Which of 8 crystals of space group P-4m2 has a density of states near the Fermi level of 0.23 states/eV per atom, to within 0.01 states/eV per atom? Candidates are calculated one after another with mBEEF in VASP 6.6.1.

The following table lists the candidates together with their mean atomic mass, which is already known.

\begin{tabular}{lr}
\hline
candidate & mean atomic mass (u) \\
\hline
TiAl2W5 & 127.6 \\
Ge3Pb & 106.3 \\
Al2W5Mo & 133.6 \\
TaAl2W5 & 144.3 \\
NbAl2W5 & 133.3 \\
Ge3Sn & 84.1 \\
Ti2MnAl2FePd2 & 59.2 \\
Al2TeC & 48.4 \\
\hline
\end{tabular}

Previous results for crystals of space group P-4m2 suggest that the density of states near the Fermi level is mostly higher when the mean atomic mass is higher, and the candidates are chosen accordingly.

The search begins with TiAl2W5, for which the calculated density of states near the Fermi level is 0.46 states/eV per atom. Too high, so Ti2MnAl2FePd2 is tried next, with a lower mean atomic mass of 59.2 u. Its result is 0.23 states/eV per atom. With this result inside the tolerance, the crystal sought has been found after two runs.